Target for this search: a lattice parameter a of 4.1276 Å for C4S3N5 (P-1), within 0.0100 Å, set by choosing the pressure. The runs are done with HSE06+D3(BJ) in the unnamed code. For now, the runs are limited to the settings 0, 1, 2 and 4 GPa.

At 4 GPa, the first result is 3.9030 Å. Our value at this stage is too low, and pressure usually shortens the lattice parameters. The next setting is therefore 2 GPa, with a result of 3.9877 Å. Since the value moved the right way but fell short, 1 GPa is tried next, with a result of 4.0482 Å. Following a linear estimate from the last two results, the target lies near -0.3 GPa, so the next run is at 0 GPa. It gives 4.1271 Å. That is close enough to 4.1276 Å, and the search stops after four runs.